At which pressure does the lattice parameter a of Ga3BP2N2 (P3m1) reach 3.387 Å within 0.006 Å? Determined by calculations with r2SCAN in the unnamed plane-wave code. The available settings are limited to 0, 3, 6, 9 and 12 GPa.

Run 1 at 0 GPa: 3.402 Å. The value so far is too high. Since pressure usually shortens the lattice parameters, the next setting is 6 GPa, which gives 3.340 Å.

The target lies between the results at 0 GPa and 6 GPa, so next 3 GPa: 3.370 Å. No setting meets the target of 3.387 Å. The neighbouring settings 0 GPa and 3 GPa bracket it, but neither is within tolerance. Closest is 0 GPa with 3.402 Å. A linear interpolation reaches the target at about 1.4 GPa.

The table lists every run in the order performed.

| pressure (GPa) | a (Å) |
|---|---|
| 0 | 3.402 |
| 6 | 3.340 |
| 3 | 3.370 |